We sought the biaxial strain in the (001) plane at which the density of Mg10InTl (C2) reaches 3.565 g/cm³, within 0.005 g/cm³. The density was calculated with r2SCAN in VASP. Only -3.6, -2.4, -1.2 and 0 % are available as settings for the runs.

We started at -1.2 %. This gives 3.509 g/cm³. The current result is too low. Because stretching a crystal usually lowers its density, the search moved to -2.4 %, which gave 3.552 g/cm³. The target was not yet reached, so we went on to -3.6 %. It gives 3.564 g/cm³. The search stops here, since the result matches 3.565 g/cm³ within the tolerance.